# Finding the strain along [1-100] under uniaxial stress that gives Zn3CdSe2S2 (P3m1) a target mean nearest-neighbour distance

Target: a mean nearest-neighbour distance of 2.4423 Å for Zn3CdSe2S2 (P3m1), within 0.0006 Å. The setting varied is strain along [1-100] under uniaxial stress, and each run is carried out with PBE in VASP 6.6.1. Runs are possible at -2.4, -1.2, 0, +1.2 and +2.4 % and at no other setting.

The search begins with a run at -2.4 %. The result is 2.4306 Å. At this point the result is too low. It is known that stretching a crystal usually moves its atoms apart, so the search moves to 0 %, obtaining 2.4427 Å. This meets the target of 2.4423 Å within the tolerance, which concludes the search.